**Setting pressure so that AlBN2 (P-6m2) has the wanted band gap**

Question: at which pressure does the band gap of AlBN2 (P-6m2) reach 2.92 eV, within 0.02 eV? Answered with r2SCAN+D3(BJ) calculations in GPAW. Only the settings 0, 1, 2 and 4 GPa are open for runs.

Run 1 at 1 GPa yields 2.81 eV. Below target. To find the direction, a second run at 2 GPa: 2.72 eV. The last two points put the target near -0.2 GPa on a straight line. Run at 0 GPa, the nearest available, gives 2.91 eV. This is within the tolerance, so the search ends.